Goal: among 12 crystals of three elements, find one with a heat capacity at 300 K of 22.6 J/(K·mol of atoms), within 0.3 J/(K·mol of atoms). Heat capacity at 300 K is calculated one candidate at a time with PET-OMAD-S in UPET 0.3.1.

Earlier calculations supply volume per atom for all candidates, listed below.

```
candidate	structure	volume per atom (Å³)
Y3GaN4	P-4m2	16.0
NiIrRu2	P-6m2	12.9
Ga3BAs4	P-43m	20.1
VAlFe2	Heusler	11.2
GaIn3As4	P-43m	26.8
AlB2N3	P3m1	7.4
Cd2TeS	Cm	29.2
Li9BiSb2	Immm	17.5
TiSi3O8	Pmmm	8.5
GaAl3As4	I-42m	22.9
LiTaO3	R3c	10.5
Y2PS	P4/mmm	21.2
```

Earlier results for crystals of three elements show that a larger volume per atom mostly comes with a higher heat capacity at 300 K. This guides the choice of candidate.

Starting with Y3GaN4, the heat capacity at 300 K comes out as 20.0 J/(K·mol of atoms).

Result too low. Next candidate Y2PS, volume per atom 21.2 Å³, larger than before. Result 23.0 J/(K·mol of atoms).

Linear estimate: volume per atom near 20.5 Å³. Ga3BAs4, at 20.1 Å³, is nearest among those left and gives 22.5 J/(K·mol of atoms).

This crystal is the one the search was looking for.